At which strain along [0001] under uniaxial stress does the uniaxial stress of SiO2 (P3_221) reach 1.42 GPa, within 0.10 GPa? We answer this with non-SCC DFTB calculations in DFTB+. The calculations are limited to a fixed set of settings, namely -2, -1, +1 and +2 %.

At +1 %, the starting point, the result is 0.69 GPa. It is well established that more stretching needs more tensile stress. With the current value too low, the sensible next choice is +2 %, and it yields 1.36 GPa. The result falls within the tolerance, which completes the search in two runs.